BaSe (rock salt): setting the strain normal to the plane by changing the biaxial strain in the (001) plane

At which biaxial strain in the (001) plane does the strain normal to the plane of BaSe (rock salt) reach −0.49 %, within 0.05 %? Calculations with PBE in GPAW answer this. Only the values -1.5, -0.75, +0.75 and +1.5 % can be sampled in the calculations.

A first run at −0.75 % yields 0.24 %. The value so far is too high. We know that a crystal that is stretched in a plane usually gets thinner across it. The next run therefore used +1.5 %. It gave −0.49 %. This value is close enough to the target. The search is complete after two runs.